### Finding the pressure that gives As2Se3 (C2/m) a chosen band gap

The task is to find the pressure at which As2Se3 (C2/m) has a band gap of 0.754 eV, to within 0.020 eV. The calculations use HSE06+D3 in VASP 6.6.1. Only the following settings are available for runs: 0, 1.5, 3 and 4.5 GPa.

We begin at 0 GPa and obtain 1.056 eV. The result at the extreme setting exceeds the target, which leaves settings on a single side. Of these, 1.5 GPa is the next to run, and it returns 0.998 eV. We moved in the right direction, but not far enough. The next run, at 3 GPa, gives 0.918 eV. Not far enough yet. The next setting along the same direction is 4.5 GPa, and it gives 0.753 eV. The value falls within the tolerance, so no further runs are needed. In all, the search took four runs.